For Si2GeO6 (C222), we search for the pressure that brings the mean nearest-neighbour distance to 1.626 Å. A result within 0.001 Å counts as a match. The method is PBE, and the program is VASP. Only the following settings are possible for the runs: 0, 2, 4, 6 and 8 GPa.

At 0 GPa, the first run gives 1.637 Å. The value so far is too high. We know that pressure usually brings the atoms closer together. So the next run used 2 GPa. It gave 1.632 Å.

The last two runs give a linear estimate of about 4.4 GPa. The nearest available setting is 4 GPa. It gives 1.626 Å. This is within the tolerance, and the search is finished.

Here are all the runs, from first to last.

| pressure (GPa) | mean nearest-neighbour distance (Å) |
|---|---|
| 0 | 1.637 |
| 2 | 1.632 |
| 4 | 1.626 |